Sought is a crystal among 9 crystals of space group Pmm2 whose effective electron mass is 0.489 mₑ (within 0.010 mₑ). Candidates are calculated one after the other with PBE+D3(BJ), using the unnamed code. From earlier calculations, the following values of band gap are available for the candidates:

```
candidate,band gap (eV)
AlB3AsN3,0.775
GaB3P2N2,0.538
SrHgPBr,0.470
Al2B2AsN3,0.833
HfTi2GeO8,2.315
GaB3AsN3,0.788
ZnSn3O4,0.602
MgSn3O4,0.511
AlB3P2N2,0.558
```

The candidates were chosen with the help of a trend seen in earlier results for crystals of space group Pmm2: where the band gap is larger, the effective electron mass is mostly larger as well. A first calculation for AlB3AsN3 yields 0.546 mₑ. Too high a value is found, so the search moves to a smaller band gap. For SrHgPBr, with 0.470 eV, 0.284 mₑ is obtained. Too low a value is found, so the search moves to a larger band gap. For ZnSn3O4, with 0.602 eV, 0.488 mₑ is obtained. Since the result lies within the tolerance of the target, the search among the crystals is ended here, after three runs.